### Searching crystals of space group C2/m for a target Young's modulus

This search covers 13 crystals of space group C2/m. The goal is a Young's modulus of 44 GPa within 10 GPa, and we calculate candidates one at a time using MACE-MPA-0 in MACE.

We already have the volume per atom for all candidates from earlier calculations. Here they are:

\begin{tabular}{lr}
\hline
candidate & volume per atom (Å³) \\
\hline
Ca2PtRhO6 & 11.664 \\
CdPb4Te5 & 33.948 \\
BaSc2ZrS4 & 22.302 \\
Mg2TiB6 & 9.076 \\
Zr4HfN5 & 12.127 \\
NbMo7 & 16.002 \\
Y6TaNbO14 & 13.578 \\
Zr2HfMoS8 & 22.288 \\
Ni3Sn2Sb2 & 18.678 \\
ScGaIn4N6 & 12.261 \\
In2Ag3BiO6 & 16.526 \\
CoPd5 & 14.875 \\
LaTaGe2O6 & 15.089 \\
\hline
\end{tabular}

Earlier results for crystals of space group C2/m show that those with a larger volume per atom mostly have a lower Young's modulus, which helps choose where to look next. The search begins with BaSc2ZrS4. Its Young's modulus is 86 GPa. The result is too high, so the next volume per atom should be larger. CdPb4Te5 has 33.948 Å³. It gives 45 GPa. That fits the target of 44 GPa, so this crystal is the answer.